To identify the biaxial strain in the (001) plane giving a maximum zone-centre phonon frequency without LO shift of 447 cm⁻¹ (tolerance 1 cm⁻¹) for SiGe (Pmm2), we performed PET-OMat-S calculations in UPET at several settings. Runs are available at 0, +0.8, +1.6 and +2.4 % and at no other settings.

A calculation at 0 % gives a value of 458 cm⁻¹. Since the first run was made at an extreme setting and the value obtained was too high, the remaining settings all lie on one side. Of these, +1.6 % is the next, and it gives 448 cm⁻¹. This meets the target within the tolerance, and the search is therefore complete.